## Finding a suitable maximum atomic spin moment among crystals that contain lithium

In this example we search 8 crystals that contain lithium for one with a maximum atomic spin moment of 1.074 μB, within 0.080 μB. Each candidate's maximum atomic spin moment is calculated in turn with WC in FLEUR. A separate method, PBE, was used to relax the crystal structures before these calculations were run.

From earlier calculations we already know the density of states near the Fermi level of each candidate:

| candidate | structure | DOS within 0.2 eV of the Fermi level (states/eV per atom) |
|---|---|---|
| LiNi3C | Pm-3m | 1.0 |
| LiCoO2 | P4/mmm | 0.6 |
| Li2NbOsO6 | R3 | 0.4 |
| LiNiO2 | P4/mmm | 0.7 |
| LiNi2AgO4 | P2/m | 0.4 |
| LiScFe2O4 | P4/mmm | 0.5 |
| LiTlRu2 | I4/mmm | 1.3 |
| LiNiO2 | R-3m | 0.6 |

Earlier results for crystals that contain lithium show that those with a higher density of states near the Fermi level mostly have a smaller maximum atomic spin moment. We use this to guide our choice.

The search starts with LiNiO2 (R-3m), for which we obtain 0.780 μB. The result is below the target, so the next candidate should have a lower density of states near the Fermi level. We choose Li2NbOsO6, with 0.4 states/eV per atom, and get 1.095 μB. The result is near enough to 1.074 μB, and this crystal is the one we wanted.